### Finding the biaxial strain in the (001) plane for a target volume per atom in Na2GeO3 (Cmc2_1)

The goal is a volume per atom of 14.41 Å³ for Na2GeO3 (Cmc2_1), within 0.02 Å³. The setting varied is the biaxial strain in the (001) plane. Calculations use SevenNet-l3i5 in SevenNet 0.13.0. Calculations are restricted to the settings 0, +0.75, +1.5 and +2.25 %.

Run one uses +2.25 %. It yields 14.80 Å³. The current value is too high. It is known that stretching a crystal usually gives it more volume. The search therefore moves to +0.75 %, which gives 14.54 Å³.

The last two results define a straight line. This line meets the target at about 0.00 %. The next run uses the nearest setting, 0 %, and gives 14.41 Å³. The result is close enough to the target. The search finishes after three runs.